# The pressure that gives TiGeO4 (F-43m) a chosen volume per atom

The task is to find the pressure that brings the volume per atom of TiGeO4 (F-43m) to 22.56 Å³, within 0.06 Å³. Each run uses MACE-MPA-0+D3(BJ) in MACE 0.3.16. Only the settings 0, 1.5, 3, 4.5 and 6 GPa are available for this search.

The initial setting is 0 GPa, and the result is 22.94 Å³. So far the result is too high, and pressure lowers the volume per atom. The next run therefore uses 3 GPa and yields 22.26 Å³. A straight line through the two latest results meets the target near 1.7 GPa. The closest available setting is 1.5 GPa, which gives 22.58 Å³. This meets the target of 22.56 Å³ within the tolerance, so no further run follows.